## How the strain along [11-20] under uniaxial stress controls the minimum direct gap of SrMgS2 (R-3m)

The question here is at which strain along [11-20] under uniaxial stress the minimum direct gap of SrMgS2 (R-3m) reaches 2.925 eV, within 0.007 eV, and we answer it with PBE calculations in SIESTA. We're limited here, because the only settings available for a run are -1, 0, +1 and +2 %.

First we try 0 %. That gives 3.016 eV. That is too high, and from a single run we can't tell which way to move, so the second run goes at +2 %. It gives 2.921 eV. So we have hit the target of 2.925 eV within the tolerance, and it took two runs in total. For exactly 2.925 eV, interpolation between the runs gives about +1.92 %.